Among 9 crystals of space group F-43m, the search looks for a minimum direct gap of 1.1 eV, within 0.1 eV. Each candidate is calculated in turn with r2SCAN+rVV10 in VASP 6.6.1. Already available for all candidates is the mean atomic mass:

| candidate | mean atomic mass (u) |
|---|---|
| LiScRhSb | 69.1 |
| CsKLaAgCl6 | 63.1 |
| HfAlIrRu | 124.7 |
| CsKAgSbCl6 | 61.4 |
| TiSiO4 | 23.3 |
| TlAgGeF6 | 55.4 |
| CsKScAgCl6 | 53.8 |
| LiYRhSb | 80.1 |
| LiTlGeF6 | 44.2 |

Earlier results for crystals of space group F-43m show that those with a higher mean atomic mass mostly have a smaller minimum direct gap. This guides the choice here.

The search starts with CsKAgSbCl6, which gives 2.6 eV.

Too high, so next is LiScRhSb, with its higher mean atomic mass (69.1 u). It comes out at 1.3 eV.

Above the target. A higher mean atomic mass is tried with LiYRhSb (80.1 u), which gives 1.2 eV.

That matches the target of 1.1 eV, so this is the crystal sought. The search ends after three runs.